# Targeting a given gap between filled and empty levels within arsenic-doped crystals that contain nitrogen

Among 14 arsenic-doped crystals that contain nitrogen, we seek one whose gap between filled and empty levels is 2.581 eV within 0.100 eV, calculating candidates one by one with PBEsol in the unnamed plane-wave code.

For each candidate, the distance to the site's neighbours is known from earlier calculations and appears in the following table.

\begin{tabular}{lrrr}
\hline
candidate & crystal structure & defect & mean distance to neighbours (Å) \\
\hline
Al3Ga2InN6 & Pm & As-doped, cell of 24 atoms & 2.299 \\
Al2GaIn3N6 & Cm & As-doped, cell of 48 atoms & 2.379 \\
CuPN2 & I-42d & As-doped, cell of 40 atoms & 1.800 \\
MgGeN2 & Pna2\_1 & As-doped, cell of 32 atoms & 2.370 \\
InN & wurtzite & As-doped, cell of 48 atoms & 1.869 \\
CN & Pnnm & As-doped, cell of 32 atoms & 1.819 \\
MgCN2 & R-3m & As-doped, cell of 64 atoms & 1.716 \\
YN & rock salt & As-doped, cell of 54 atoms & 2.618 \\
Mg2InSbN4 & Pmn2\_1 & As-doped, cell of 32 atoms & 1.827 \\
ZnCN2 & I-42d & As-doped, cell of 32 atoms & 1.793 \\
ZnGaNO & Pca2\_1 & As-doped, cell of 32 atoms & 2.297 \\
GaN & wurtzite & As-doped, cell of 36 atoms & 2.137 \\
Mg3BN3 & P6\_3/mmc & As-doped, cell of 56 atoms & 2.382 \\
Ba3ZnN2O & P4/mmm & As-doped, cell of 28 atoms & 2.177 \\
\hline
\end{tabular}

Within arsenic-doped crystals that contain nitrogen, those with a larger distance to the site's neighbours have mostly shown a smaller gap between filled and empty levels in earlier results, and the selection follows this rule.

For As-doped YN, the first candidate, the result is 0.000 eV. The value is too low, which points to a smaller distance to the site's neighbours. The next candidate, As-doped Mg2InSbN4 at 1.827 Å, gives 1.234 eV. This is too low, so a crystal with a smaller distance to the site's neighbours is next: As-doped MgCN2, with 1.716 Å. It gives 2.927 eV. Following a straight line through the two latest results, the target lies at a distance to the site's neighbours near 1.739 Å, so As-doped ZnCN2 (1.793 Å), the nearest remaining candidate, is tried and gives 2.647 eV. With this result the crystal sought is found, and no further candidates are examined.